### Volume per atom as a selection criterion for crystals that contain selenium

Calculations with PBE+D3 in CP2K 2026.2 are carried out on 15 crystals that contain selenium, one at a time, to find one with a volume per atom of 24.0 Å³, within 0.4 Å³.

The table below gives the known mean atomic mass of every candidate.

```
candidate       structure  mean atomic mass (u)
GaIn2SeS3            P3m1                 67.79
Cd7HgTe2Se6          Amm2                107.28
KInSe2              I-42d                 77.97
CuAgSnSe3              Cm                 87.84
Cd4SeS3             P-43m                 78.10
NaBiSe2            P4/mmm                 97.48
GaInSe2               R3m                 85.62
Bi4TeSeS4              Cm                117.07
Sn4SeS7              P3m1                 64.85
In2SeS              P-3m1                 85.17
Li2Se        antifluorite                 30.95
In2TeSe               R3m                109.05
ZnSe          zinc blende                 72.18
Te3Se               Im-3m                115.44
GaTlTeSe            P-6m2                120.17
```

Among crystals that contain selenium, a higher mean atomic mass has mostly been found together with a larger volume per atom in earlier results, and the search is directed accordingly.

The first calculation is carried out for In2TeSe and yields a volume per atom of 33.3 Å³. Since the result exceeds the target, the next candidate should have a lower mean atomic mass. Sn4SeS7, at 64.85 u, is selected and yields 23.8 Å³. This crystal is therefore the one sought, and the search ends after two runs.